### Control of the volume per atom of Ge2CO2 (I-4m2) by biaxial strain in the (001) plane

We searched for the biaxial strain in the (001) plane at which the volume per atom of Ge2CO2 (I-4m2) equals 11.941 Å³ to within 0.010 Å³. All runs used PBE+D3(BJ) as implemented in VASP. Runs can be performed at -3, -2, -1 and 0 %, and at no other setting.

The initial run at 0 % resulted in 12.162 Å³.

So far the result is too high. It is known that stretching a crystal usually gives it more volume. The search therefore moves to −2 %. There the value is 12.021 Å³.

The last two runs define a straight line that meets the target at roughly −3.1 %. The nearest setting we could use was −3 %, and it gave 11.947 Å³.

This meets the tolerance. In total, the search required three runs.